Adjustment of biaxial strain in the (010) plane to meet a band gap specification for ZnCdSn4O10 (Amm2)

This memo reports a search for the biaxial strain in the (010) plane at which ZnCdSn4O10 (Amm2) has a band gap of 2.31 eV, to within 0.01 eV. All runs use HSE06@PBE in GPAW. Relaxation of the crystal structures had been carried out with r2SCAN beforehand. Only the following settings can be checked: -2, -1, 0, +1 and +2 %.

First, at 0 %: 2.36 eV. Too high. With only one point the direction is unclear, so −2 % was tried next, giving 2.40 eV.

From the last two points, a linear estimate places the target at about +2.5 %. The run at +2 %, the closest setting, returns 2.31 eV. The result meets the target (2.31 eV) within tolerance. Search complete.